Maximum gap near the Fermi level across point defects in crystals that contain tin: finding a match to the target

The question is which of 13 point defects in crystals that contain tin has a maximum gap near the Fermi level of 0.67 eV, within 0.10 eV. The maximum gap near the Fermi level is calculated for one candidate at a time with r2SCAN in VASP. Earlier calculations already give the distance to the site's neighbours for every candidate, as listed here:

```json
[
  {"candidate": "Zn2Sn3O8", "crystal structure": "P6_3mc", "defect": "Sb-doped, cell of 26 atoms", "mean distance to neighbours (Å)": 2.1806},
  {"candidate": "K2SnAs2", "crystal structure": "Ibam", "defect": "Bi-doped, cell of 30 atoms", "mean distance to neighbours (Å)": 2.8014},
  {"candidate": "Si2GeSn", "crystal structure": "P-4m2", "defect": "As-doped, cell of 32 atoms", "mean distance to neighbours (Å)": 2.4831},
  {"candidate": "Mg2SiSnO6", "crystal structure": "R3", "defect": "Al-doped, cell of 40 atoms", "mean distance to neighbours (Å)": 1.9220},
  {"candidate": "Si5SnC6", "crystal structure": "P31m", "defect": "Al-doped, cell of 36 atoms", "mean distance to neighbours (Å)": 2.0115},
  {"candidate": "Cu2ZnSnS4", "crystal structure": "I-4", "defect": "Ga-doped, cell of 32 atoms", "mean distance to neighbours (Å)": 2.3028},
  {"candidate": "SiGe2Sn3N8", "crystal structure": "Pm", "defect": "6.25% C", "mean distance to neighbours (Å)": 1.9373},
  {"candidate": "HfSnS4", "crystal structure": "Imma", "defect": "Sb-doped, cell of 24 atoms", "mean distance to neighbours (Å)": 2.4897},
  {"candidate": "SnO2", "crystal structure": "P4_2/mnm", "defect": "Zr-doped, cell of 24 atoms", "mean distance to neighbours (Å)": 2.0954},
  {"candidate": "SiGe2SnO8", "crystal structure": "Imm2", "defect": "Al-doped, cell of 36 atoms", "mean distance to neighbours (Å)": 1.9198},
  {"candidate": "Si7Ge4Sn", "crystal structure": "Cm", "defect": "Al-doped, cell of 36 atoms", "mean distance to neighbours (Å)": 2.4293},
  {"candidate": "Si5GeSnC5", "crystal structure": "R3", "defect": "P-doped, cell of 24 atoms", "mean distance to neighbours (Å)": 1.7828},
  {"candidate": "ZnSnO3", "crystal structure": "R-3", "defect": "25% Ta", "mean distance to neighbours (Å)": 2.0203}
]
```

In earlier results for point defects in crystals that contain tin, those with a larger distance to the site's neighbours have mostly had a smaller maximum gap near the Fermi level, and this guides the choice here. First up is P-doped Si5GeSnC5, with a result of 1.17 eV. Being too high, this calls for a candidate with a distance to the site's neighbours that is larger. Al-doped SiGe2SnO8, at 1.9198 Å, gives 2.90 eV. This is a step away from the target for Al-doped SiGe2SnO8, which the rule of thumb did not predict, so the distance to the site's neighbours is not the whole story. The search continues with the remaining candidates. As the result lies above the target, the search continues with As-doped Si2GeSn, where the distance to the site's neighbours is larger at 2.4831 Å, and obtains 0.43 eV. A linear estimate from the last two results points to a distance to the site's neighbours of roughly 2.4284 Å. The nearest remaining crystal is Al-doped Si7Ge4Sn (2.4293 Å), and its result is 0.30 eV. For Al-doped Si7Ge4Sn the value went the wrong way despite the rule of thumb, which shows that the distance to the site's neighbours alone does not decide the outcome. Even so, the search goes on. Being too low, this calls for a candidate with a distance to the site's neighbours that is smaller. Ga-doped Cu2ZnSnS4, at 2.3028 Å, gives 0.65 eV. This is the crystal we were looking for, so the search stops here.